Here the question is which of 8 crystals that contain caesium reaches a minimum direct gap of 1.7 eV, give or take 0.1 eV. The minimum direct gap is computed for one candidate at a time, with LDA in CP2K. The crystal structures used here had been relaxed beforehand with r2SCAN. For all candidates, the mean atomic mass is known in advance:

| candidate | structure | mean atomic mass (u) |
|---|---|---|
| CsMnI3 | P6_3/mmc | 114 |
| CsZnAs3O6 | R3 | 47 |
| CsHgAs3O6 | R3 | 59 |
| Cs2SiF6 | Fm-3m | 45 |
| CsCdAs3O6 | R3 | 51 |
| Cs2Se | Pnma | 115 |
| Cs2NaLaCl6 | P4/mmm | 64 |
| Cs3K2AgSb2 | R-3m | 104 |

We can use a trend from earlier results for crystals that contain caesium: those with a higher mean atomic mass mostly show a smaller minimum direct gap.

We start with Cs2SiF6, which gives 7.0 eV.

The value is too high. Cs2Se, whose mean atomic mass is higher at 115 u, comes next and gives 1.7 eV.

So Cs2Se is the crystal we were looking for, with a result of 1.7 eV.